## A target formation energy among crystals that contain mercury

This search looks for a formation energy of -0.2959 eV/atom, within 0.0300 eV/atom, among 11 crystals that contain mercury. Each candidate is calculated in turn with PBEsol in VASP 6.6.1. The following table gives the known mean atomic mass for all candidates.

| candidate | mean atomic mass (u) |
|---|---|
| Hg4As (R-3m) | 175.46 |
| Al4GaHgSe8 (F-43m) | 72.14 |
| YHg (rock salt) | 144.75 |
| ZnCd6HgSe8 (P1) | 98.26 |
| HgPbO3 (Cmcm) | 91.16 |
| Hg5Te4Se (I4/mmm) | 159.23 |
| CdHg2SnSe4 (Pmmm) | 118.52 |
| CuHg3 (P6_3/mmc) | 166.33 |
| Ba2HgTeO6 (Fm-3m) | 69.88 |
| MgHgSe10 (C2/m) | 84.55 |
| HgSbSe2 (R-3m) | 120.07 |

Among crystals that contain mercury, those with a higher mean atomic mass mostly have a higher formation energy, according to earlier results. The search uses this trend.

The search begins with ZnCd6HgSe8. Its formation energy is -0.5207 eV/atom. This falls short of the target. The next candidate has a higher mean atomic mass. We choose CdHg2SnSe4, with 118.52 u, which yields -0.2957 eV/atom. It matches -0.2959 eV/atom within the tolerance. The search ends after two runs.